**Adjusting share of Cr replaced by Mo to set the Debye temperature of Cr (bcc)**

The question was at which share of Cr replaced by Mo the Debye temperature of Cr (bcc) reached 546 K, within 8 K. It was answered with PBEsol calculations in VASP 6.6.1. Runs were available for 0, 25, 50, 75 and 100 %, and only for these.

The first run, at 100 %, gave 465 K. The value from the first run was too low. That run had used an extreme setting, so all remaining settings lay on one side of it, and 50 % came next, giving 505 K.

Moving in the same direction, the next run was at 25 %, which gave 549 K. The result lay within the tolerance of the target, so no further runs were made.